In this part I wanted to find out which of 12 crystals of four elements has a bulk modulus of 28 GPa, within 5 GPa. I calculated the bulk modulus for one candidate at a time with PET-OMat-S in UPET.

The following table shows the volume per atom of the candidates, as known from earlier calculations.

| candidate | structure | volume per atom (Å³) |
|---|---|---|
| NiCuAgSn | Pmn2_1 | 15.31 |
| Ni4Pt4Si5Ge3 | Pm | 14.35 |
| Ti2AlPd2P | R3m | 17.21 |
| HfTaCo4Si4 | Cmmm | 13.06 |
| Al5AgWMo | P4/mmm | 15.61 |
| Pd2Sb2PCl | P2_1 | 21.06 |
| Al4Ni3Cu2Ir | P3m1 | 13.92 |
| Al9CdFeMo | P-6m2 | 16.85 |
| Ti2MoCN2 | I4mm | 10.00 |
| TiAlWC | P6_3mc | 13.50 |
| TiFePdSi2 | I-4m2 | 14.21 |
| NaScI2N2 | P4/mbm | 29.95 |

For crystals of four elements, earlier results suggest that the bulk modulus is mostly lower when the volume per atom is larger. I used this rule to pick candidates.

My first calculation was for TiAlWC, with a result of 173 GPa.

This was too high, so I chose a crystal with a larger volume per atom next: Pd2Sb2PCl, whose volume per atom is 21.06 Å³. It gave 75 GPa.

To bring the result down, I went to NaScI2N2, which has a larger volume per atom (29.95 Å³). Its result was 28 GPa.

So this is the crystal I was searching for, and I stopped at this point.